Which strain along [001] under uniaxial stress gives BaZrO3 (cubic perovskite) the wanted density

The question is at which strain along [001] under uniaxial stress the density of BaZrO3 (cubic perovskite) reaches 6.278 g/cm³, within 0.008 g/cm³. I answered it with rigid-ion Morse calculations in LAMMPS 22 Jul 2025. Runs are restricted to the following settings: -2, -1, 0, +1 and +2 %.

The first run, at 0 %, gives 6.215 g/cm³. So far the value is too low. The next setting follows from the fact that stretching a crystal usually lowers its density, which points to -1 %. Its result is 6.255 g/cm³. Drawing a straight line through the last two results gives roughly -1.6 %. The next run is at -2 %, the nearest available setting, and gives 6.294 g/cm³. Settings -2 % and -1 % are neighbours, and their results enclose 6.278 g/cm³. Neither is close enough. The nearest result is 6.294 g/cm³, from -2 %. Drawing a straight line between the two, the target would be reached near -1.6 %.

For reference, this is the full list of runs, in the sequence they were carried out:

\begin{tabular}{lr}
\hline
strain (\%) & density (g/cm³) \\
\hline
0 & 6.215 \\
-1 & 6.255 \\
-2 & 6.294 \\
\hline
\end{tabular}